The question here is which shear strain between [100] and [010] brings the mean nearest-neighbour distance of Cu3Sn (Pmmn) to 2.637 Å within 0.001 Å. It is answered with SevenNet-0 calculations in SevenNet. At settings other than 0, +1.2, +2.4 and +3.6 %, no runs could be done.

The first run, at +1.2 %, gives 2.633 Å. Because the value is too low and one run gives no direction, a second calculation is done at 0 %. The result is 2.636 Å. The result lies close enough to 2.637 Å to count as a match, and the search stopped here.